**Finding the biaxial strain in the (001) plane for a target in-plane stress in TaIrTe4 (Pmn2_1)**

This search concerns TaIrTe4 (Pmn2_1) and its in-plane stress. The target is −2.9 GPa, with a tolerance of 0.2 GPa. The setting to vary is the biaxial strain in the (001) plane, and the runs use r2SCAN+D3(BJ) in VASP 6.6.1. The available settings are limited to -2, -1, +1 and +2 %.

At −1 %, the first run gives −1.4 GPa.

The current value is too high. From physics, more stretching needs more tensile stress. The search therefore moves to −2 %. This run gives −3.0 GPa. That meets the target of −2.9 GPa. No further runs are needed.